Screening films that contain zinc for a target ionisation energy

The search covers 9 films that contain zinc, and ends when a candidate with an ionisation energy of 5.25 eV, within 0.03 eV, is found. Each PBEsol calculation is done in GPAW 26.7.0. For reference, the table below lists the mean nearest-neighbour distance of every candidate from previous calculations.

```
candidate	crystal structure	film	mean nearest-neighbour distance (Å)
ZnHgS2(11-20)	R3m	5.9 Å	2.322
Na4ZnCdS4(001)	I222	21.8 Å	2.539
Zn5Se3S2(110)	–	10 Å, S at the surface	2.344
Zn2SeS(100)	Pmn2_1	5.8 Å	2.300
ZnHgTeSe(11-20)	P3m1	4.3 Å	2.468
ZnCd2SeS2(010)	Imm2	18.2 Å	2.397
MgZn2O3(001)	Immm	13.5 Å	2.078
MgZn2CdS4(11-20)	P3m1	5.9 Å	2.313
ZnS(110)	zinc blende	3.8 Å	2.239
```

Candidates are picked using a trend seen in earlier results for films that contain zinc, where a larger mean nearest-neighbour distance mostly goes with a lower ionisation energy.

Starting with Zn5Se3S2(110), the result is 5.75 eV. As the result is too high, the search moves to a larger mean nearest-neighbour distance, choosing Na4ZnCdS4(001) (2.539 Å). This gives 4.84 eV. The last two results, joined by a straight line, reach the target at a mean nearest-neighbour distance of approximately 2.451 Å. The next candidate is therefore ZnHgTeSe(11-20) (2.468 Å), giving 5.64 eV. Search closed after three runs. On the evidence gathered, the wanted mean nearest-neighbour distance should lie between 2.468 Å and 2.539 Å. None of the candidates not yet calculated falls in that window. Of those calculated, ZnHgTeSe(11-20) came nearest, at 5.64 eV.